## Choosing the biaxial strain in the (001) plane at which SiC (rock salt) attains a required volume per atom

We want the biaxial strain in the (001) plane at which SiC (rock salt) has a volume per atom of 8.36 Å³, within 0.02 Å³. To find it, runs are made with PBEsol in GPAW 26.7.0. A run may be requested at 0, +1, +2 and +3 %, but not at any other setting.

Starting at +2 %, we obtain 8.47 Å³. As things stand the result is too high. We know that stretching a crystal usually gives it more volume, and this points towards 0 %. That setting gives 8.27 Å³.

The last two points, joined by a straight line, reach the target at about +0.9 %. The closest available setting, +1 %, gives 8.36 Å³. The value lies inside the tolerance, so the search finishes with three runs.